### A longitudinal speed of sound to order: picking from crystals of space group Cm

Which of 11 crystals of space group Cm has a longitudinal speed of sound of 4.8 km/s, within 0.1 km/s? To find out, the longitudinal speed of sound is calculated with SevenNet-0 in SevenNet 0.13.0, one candidate at a time. The following table lists the volume per atom of the candidates, known from earlier calculations.

\begin{tabular}{lr}
\hline
candidate & volume per atom (Å³) \\
\hline
Ga4InSb4P & 29.19 \\
AlIn5P6 & 25.39 \\
Zn2Ga2CdGeO8 & 11.68 \\
MgZn2CdO4 & 13.44 \\
FeNi3B4 & 8.05 \\
Al6SbAs4P & 23.96 \\
AlGaInP3 & 22.50 \\
MgZn2CdSe4 & 26.00 \\
MgZn2CdTe4 & 32.37 \\
Zn5HgTe6 & 30.61 \\
MgZn2CdS4 & 22.38 \\
\hline
\end{tabular}

Within crystals of space group Cm, earlier results link a larger volume per atom to a lower longitudinal speed of sound in most cases. That link steers the choice.

1. First up is Al6SbAs4P, which gives 5.5 km/s.
2. The result is too high. Aiming lower, we pick a candidate with a larger volume per atom, namely Zn5HgTe6 with 30.61 Å³, and obtain 3.2 km/s.
3. A straight line through the last two results puts the target at a volume per atom of about 25.98 Å³. Of the crystals left, MgZn2CdSe4 comes nearest, at 26.00 Å³, and gives 4.0 km/s.
4. The value is below the target, so the next choice is AlIn5P6, with a smaller volume per atom of 25.39 Å³, and it gives 4.8 km/s.

That matches the target of 4.8 km/s within the tolerance, so the search ends with this crystal.